Which of 14 crystals with the spinel structure has a band gap of 4.703 eV, within 0.200 eV? The band gap is calculated with PBEsol in FLEUR, one candidate at a time. The structures were not relaxed with the same method: that step was done earlier with PBE.

The following table gives the known mean atomic mass of each candidate.

| candidate | mean atomic mass (u) |
|---|---|
| Mg2PbO4 | 45.7 |
| MgGa2O4 | 32.5 |
| ZnNi2O4 | 35.3 |
| Ga2CuO4 | 38.1 |
| Sc2CdO4 | 38.0 |
| ZnAl2O4 | 26.2 |
| Mg2SiO4 | 20.1 |
| CaRh2O4 | 44.3 |
| Ga2CdO4 | 45.1 |
| ZnGa2O4 | 38.4 |
| Mg2SnO4 | 33.0 |
| CdAl2O4 | 32.9 |
| Cr2FeS4 | 41.2 |
| ZnIn2O4 | 51.3 |

For crystals with the spinel structure, earlier results suggest that the band gap tends to be smaller when the mean atomic mass is higher. We let this guide the search.

We start with Cr2FeS4. The calculation gives 0.000 eV.

This is too low, so we turn to a crystal with a lower mean atomic mass: Mg2SiO4, with 20.1 u. It gives 4.666 eV.

We have found the crystal we were looking for, which ends the search.